**Finding the strain along [110] under uniaxial stress that sets the band gap of C (diamond)**

This search looks for the strain along [110] under uniaxial stress at which the band gap of C (diamond) comes to 3.912 eV, within 0.010 eV. Each run uses LDA in FLEUR MaX-R8.1. Before these calculations, the structures had been relaxed with r2SCAN. Only the values -2.4, -1.6, -0.8 and 0 % can be sampled in the calculations.

The starting point is 0 %. It gives 4.102 eV. Run one used the outermost setting, and the value came out too high. The remaining settings are all on one side. The search moved to −1.6 %. This run gave 3.980 eV. The last two runs, joined by a straight line, point to about −2.49 %. At −2.4 %, the nearest available setting, the result is 3.911 eV. This is within the tolerance of the target. The search ends here.

The runs are collected in the table that follows, in the order they were carried out.

<table>
<tr><th>strain (%)</th><th>band gap (eV)</th></tr>
<tr><td>0</td><td>4.102</td></tr>
<tr><td>−1.6</td><td>3.980</td></tr>
<tr><td>−2.4</td><td>3.911</td></tr>
</table>